### Searching over the pressure for a wanted lattice parameter c in In2CuAg (Pmm2)

The question is at what pressure the lattice parameter c of In2CuAg (Pmm2) equals 5.1129 Å, give or take 0.0200 Å. Each run is an LDA calculation in CP2K. The choice is limited to 0, 4, 8 and 16 GPa. Settings in between can't be run.

Run one is at 8 GPa and yields 5.2403 Å. We are too high at the moment. Since pressure usually shortens the lattice parameters, 16 GPa is the sensible next step. It comes out at 5.1065 Å. Close enough to the target of 5.1129 Å. The search ends after two runs. If exactly 5.1129 Å is wanted, interpolation between runs points to about 15.62 GPa.